The search concerns 11 tin-doped crystals, of which one with a substitution energy of 1.0 eV (within 0.2 eV) is wanted. Each substitution energy is calculated separately with MACE-MPA-0 in MACE 0.3.16. Earlier calculations give the following values of the distance to the site's neighbours for the candidates.

| candidate | crystal structure | defect | mean distance to neighbours (Å) |
|---|---|---|---|
| InAgAu3 | P3m1 | Sn-doped, cell of 30 atoms | 3.1195 |
| GaP | zinc blende | Sn-doped, cell of 32 atoms | 2.5666 |
| HfC | P6_3/mmc | Sn-doped, cell of 32 atoms | 2.2545 |
| CuAsS | Pnma | Sn-doped, cell of 48 atoms | 2.6268 |
| LaAlO3 | I4/mcm | Sn-doped, cell of 40 atoms | 2.0331 |
| AlGaIn4As2P4 | C222 | Sn-doped, cell of 24 atoms | 2.7618 |
| In2AsN | R3m | Sn-doped, cell of 28 atoms | 2.2716 |
| AlAgSe2 | I-42d | Sn-doped, cell of 32 atoms | 2.7163 |
| K2BiSbO6 | R3 | Sn-doped, cell of 40 atoms | 2.1165 |
| HfTiN2 | P4/mmm | Sn-doped, cell of 32 atoms | 2.2367 |
| Th3Tl5 | Cmcm | Sn-doped, cell of 32 atoms | 3.3143 |

For tin-doped crystals, a larger distance to the site's neighbours has mostly been found together with a lower substitution energy. The next candidate is chosen on this basis.

A substitution energy of 4.1 eV is obtained for the first candidate, Sn-doped HfC. As the value is too high, Sn-doped AlAgSe2 is calculated next, its distance to the site's neighbours being larger at 2.7163 Å. The result is 1.7 eV. Linear estimation from the last two results gives a distance to the site's neighbours of about 2.8510 Å. The nearest remaining candidate, Sn-doped AlGaIn4As2P4 (2.7618 Å), is calculated and gives 1.1 eV. The target value of 1.0 eV is reached with this crystal, after three runs in total.